Screening crystals that contain palladium for a target mean nearest-neighbour distance

Using PBEsol in GPAW, candidates from 8 crystals that contain palladium are calculated one after another to find a mean nearest-neighbour distance of 2.7916 Å, within 0.0100 Å. Each candidate's mean atomic mass, known beforehand, appears in the table below.

```
candidate	mean atomic mass (u)
Pd2PtRuGe4 (Pm)	100
CsRbPdBr5F (Imm2)	83
CoNiPdRuSi8 (Cm)	46
TaPd (P4/mmm)	144
MnNiPdGe (F-43m)	73
VPd2 (Immm)	88
PdPt3As8 (R-3)	108
Cs4NiPdBi4 (C2/m)	153
```

In earlier results for crystals that contain palladium, the mean nearest-neighbour distance is mostly larger where the mean atomic mass is higher. This is used to choose the next candidate. A first calculation, for CsRbPdBr5F, yields a mean nearest-neighbour distance of 2.6154 Å. Too low. Next comes PdPt3As8, whose mean atomic mass is higher, at 108 u, and its result is 2.4512 Å. The result for PdPt3As8 moved away from the target, against the rule of thumb, so the mean atomic mass is not all that counts. The search continues. With the result too low, Cs4NiPdBi4 is chosen for its higher mean atomic mass of 153 u. It yields 3.0068 Å. The last two results, joined by a straight line, point to a mean atomic mass near 136 u. Next is TaPd, whose mean atomic mass of 144 u is closest, and it gives 2.7860 Å. Its value matches the target of 2.7916 Å within the tolerance, so the search ends here.